At which biaxial strain in its plane does the minimum direct gap of W3MoTeS7 (single layer) reach 1.732 eV, within 0.020 eV? This was determined with r2SCAN calculations in GPAW. Runs are restricted to -2.4, -1.2, 0, +1.2 and +2.4 %.

The first run, at +1.2 %, gives 1.595 eV. With the result too low and no direction yet known, a second calculation at -1.2 % gives 1.852 eV. A straight line through the last two runs reaches the target at about -0.1 %. The nearest available setting is 0 %, which gives 1.730 eV. The result meets the target of 1.732 eV within the tolerance, which ends the search.